A search for a target density of states near the Fermi level of Al3Ni (R-3m) by adjusting the thickness of a film with (11-20) faces

Calculations with PBEsol in SIESTA are used to find the thickness of a film with (11-20) faces at which Al3Ni (R-3m) has a density of states near the Fermi level of 0.666 states/eV per atom, to within 0.010 states/eV per atom. At settings other than 4.3, 5.7, 7.2 and 8.6 Å, no runs could be done.

A first run at 7.2 Å results in 0.484 states/eV per atom. Because the value is too low and one run gives no direction, a second calculation is done at 5.7 Å. The result is 0.534 states/eV per atom. This moved toward the target without reaching it, so we go further to 4.3 Å, which gives 0.670 states/eV per atom. The result lies close enough to 0.666 states/eV per atom to count as a match, and the search stopped here.